This study identifies, by calculation, the share of Cd replaced by Hg required for the volume per atom of CdO (rock salt) to equal 14.145 Å³ within 0.070 Å³. All runs use r2SCAN as implemented in VASP. Runs are available exclusively at 0, 25, 50, 75 and 100 %, and no intermediate settings were examined.

A first run is performed at 0 % and gives 13.181 Å³. With the extreme setting yielding an insufficient value in the first run, the remaining candidates all lie on a single side. The subsequent calculation at 50 % returns 13.863 Å³.

A linear estimate from the two latest runs gives approximately 71 %. Running at the nearest available setting, 75 %, yields 14.182 Å³. The search is complete: 75 % gives 14.182 Å³, meeting the target after three runs.